Among 9 crystals of three elements, which one reaches a formation energy of −2.09 eV/atom within 0.08 eV/atom? LDA calculations in VASP 6.6.1 test one candidate at a time. The table lists the known mean atomic mass of every candidate.

| candidate | mean atomic mass (u) |
|---|---|
| MgZn3O4 (P3m1) | 35.6 |
| Pt3GeS4 (Pmmm) | 98.3 |
| WSb2O6 (Aea2) | 58.2 |
| Na5Li3Te4 (P-43m) | 53.8 |
| LiPdSn2 (Heusler) | 87.7 |
| NiPtS2 (R3m) | 79.5 |
| CdHg2Se3 (C222) | 125.1 |
| GaIn2Sb3 (Imm2) | 110.8 |
| NiAgSn (I4/mmm) | 95.1 |

For crystals of three elements, earlier results link a higher mean atomic mass to a higher formation energy in most cases. The choice of the next candidate follows this trend. The first candidate is CdHg2Se3, with a formation energy of −0.30 eV/atom. The value is too high. With a lower mean atomic mass of 58.2 u, WSb2O6 is next and gives −2.05 eV/atom. This is the crystal that was looked for, and the search stops here.